**Finding the pressure that gives Ta2O5 (Cmmm) a chosen change in volume per atom**

The aim is a change in volume per atom of −0.739 % for Ta2O5 (Cmmm), within 0.100 %, and the setting to vary is the pressure. Each run is a vdW-DF2 calculation in SIESTA. Keep in mind that the only settings I am able to compute are 1.5, 3, 4.5 and 6 GPa.

To start, I take 3 GPa and get −1.399 %. This falls short of the target. To see which way the value moves, I add a run at 1.5 GPa and get −0.710 %. This is near enough to −0.739 %, and the search is finished.